For LiBeAs (P4/nmm), we search for the thickness of a film with (100) faces that gives an ionisation energy of 4.034 eV, within 0.007 eV. Each run uses PBE in SIESTA. The crystal structures used here are relaxed beforehand with PBEsol. We pick the answer from 3.7, 7.5, 11.2 and 14.9 Å, because those are the only settings we can run.

Starting at 14.9 Å, we obtain 4.104 eV. Our first run sits at an extreme setting, and its value comes out too high. Only settings on one side remain, so we try 7.5 Å next, which gives 4.038 eV. The result falls within the tolerance, and we stop after two runs.